### Finding the pressure that gives LaYAl2O6 (P4/mmm) a target lattice parameter a

For LaYAl2O6 (P4/mmm), the lattice parameter a should come to 3.7003 Å, within 0.0050 Å. Calculations with PBEsol in VASP 6.6.1 determine the pressure needed. Calculations are available only at the following settings: 0, 5, 10 and 20 GPa.

A first calculation at 0 GPa yields 3.7251 Å. The value so far is too high. Since pressure usually shortens the lattice parameters, the next run moves to 10 GPa, which gives 3.6725 Å. From the last two runs, a linear estimate gives about 4.7 GPa. The closest available setting, 5 GPa, yields 3.6975 Å. With this value inside the tolerance, no further runs are needed.